### Selecting a crystal with a set volume per atom from crystals of space group P4/mmm

Task: find which of 12 crystals of space group P4/mmm has a volume per atom of 15.958 Å³, within 1.000 Å³. The volume per atom is calculated for one candidate at a time with PET-MAD-S 1.6+D3(BJ) in UPET.

Candidates and their known mean atomic mass:

| candidate | mean atomic mass (u) |
|---|---|
| BaSrF4 | 50.2 |
| ScAlN2 | 25.0 |
| Ba2HfTiO6 | 59.7 |
| ScGaN2 | 35.7 |
| Na4SrSe2F2 | 41.7 |
| Ca2ZrSnO6 | 38.6 |
| ScInN2 | 46.9 |
| Rb4SrSe2F2 | 69.5 |
| Rb2BaZnF6 | 48.8 |
| BaCaTi2O6 | 36.9 |
| BaTiSO2 | 49.9 |
| CsRbBr2 | 94.5 |

In earlier results on crystals of space group P4/mmm, mean atomic masses and volumes per atom mostly rise together, a higher mean atomic mass going with a larger volume per atom. The search relies on this.

Run 1: BaSrF4, giving 17.788 Å³.

Next, with a lower mean atomic mass: ScInN2 (46.9 u), giving 11.846 Å³.

This is too low, so the next candidate has a higher mean atomic mass: BaTiSO2, with 49.9 u. It gives 15.841 Å³.

With this crystal the target 15.958 Å³ is met, and the search ends after three runs.